**Selecting from crystals of space group I-4m2 by electronic permittivity**

Calculations with PBE in VASP, one candidate at a time, are to find which of 9 crystals of space group I-4m2 has an electronic permittivity of 5.35 within 0.10. For each candidate the band gap is known from earlier calculations and appears in the following table.

| candidate | band gap (eV) |
|---|---|
| Al2Ga3N5 | 2.3 |
| HfSiO4 | 4.1 |
| LuNbSiGeO8 | 2.9 |
| Hf2SiPbO8 | 2.0 |
| CsRb2KI2Br2 | 3.8 |
| LaTaSi2O8 | 3.0 |
| YNbSi2O8 | 2.6 |
| Ti2SiSnO8 | 2.2 |
| Al5As2P3 | 1.5 |

Among crystals of space group I-4m2, a larger band gap has mostly come with a lower electronic permittivity in earlier results, which guides the selection.

The first candidate is LaTaSi2O8, with an electronic permittivity of 4.27. Since the result is too low, YNbSi2O8 is taken next, with its smaller band gap of 2.6 eV. It gives 4.50. The result is too low, which points to a smaller band gap. The next candidate is therefore Ti2SiSnO8, with a band gap of 2.2 eV, and it gives 6.39. The last two results, joined by a straight line, point to a band gap of about 2.4 eV. Of the remaining crystals, Al2Ga3N5, with 2.3 eV, is closest and gives 5.40. This crystal is therefore the one sought, found after four runs.